Which of the crystals of three elements has the minimum direct gap I need

I looked for a crystal among 11 crystals of three elements with a minimum direct gap of 2.009 eV, give or take 0.100 eV. Each candidate was calculated in turn with SCAN in VASP 6.6.1. All structures come from an earlier relaxation with PBEsol.

This table gives the mean atomic mass of each candidate, known before the search.

```
candidate  structure  mean atomic mass (u)
IrSbTe        Pca2_1                147.19
LaLuO3          R-3c                 72.38
Sc3Ga2N5        R-3m                 34.43
Zr3HfSe8          P1                 90.33
CsCuCl3       C222_1                 60.56
Sc6InN7         R-3m                 34.47
ScInN2         P-6m2                 46.95
MgSO4           Cmcm                 20.06
ScAlN2          R-3m                 24.99
MgZn7Te8          Pm                 93.92
Na3NbO8        I-42m                 24.16
```

For crystals of three elements, earlier results point to a pattern: a higher mean atomic mass usually comes with a smaller minimum direct gap. That is what I went by here.

First candidate: Sc6InN7, with 1.547 eV.

Below the target, so I went to a lower mean atomic mass. Na3NbO8 (24.16 u) gives 3.289 eV.

By a straight line through the two latest results, the target lies near a mean atomic mass of 31.74 u. So next is Sc3Ga2N5, at 34.43 u: 2.018 eV.

That is close enough to 2.009 eV, so the search ends with this crystal.